This section seeks the biaxial strain in the (0001) plane that brings the volume per atom of TaAgN2 (R-3m) to 13.35 Å³, within 0.04 Å³. The calculations are done with r2SCAN in VASP. Within this work, runs are possible at -1, 0, +1 and +2 % and at no other settings.

A first run is made at 0 % and gives 13.47 Å³. It is known that stretching a crystal usually gives it more volume. With the present value too high, the next run therefore uses -1 %, which yields 13.26 Å³. Between the neighbouring settings -1 % and 0 %, the results bracket the target of 13.35 Å³ without either falling inside the tolerance. The search therefore finds no suitable setting. Closest is -1 %, which gives 13.26 Å³, and a straight line between the two results meets the target at about -0.6 %.